The task is to find the strain along [001] under uniaxial stress that puts the uniaxial stress of CuAg (P2_1/m) at -1.143 GPa, with a tolerance of 0.100 GPa. We calculate with PBEsol, using VASP. The available settings are -1.5, -0.75, +0.75 and +1.5 %. There are no runs at any other setting.

The first run is at -0.75 % and gives -0.605 GPa.

Current value: too high. The physics says that more stretching needs more tensile stress, so the next setting is -1.5 %, and it yields -1.156 GPa.

That is close enough to -1.143 GPa, within the tolerance, so the search ends after two runs.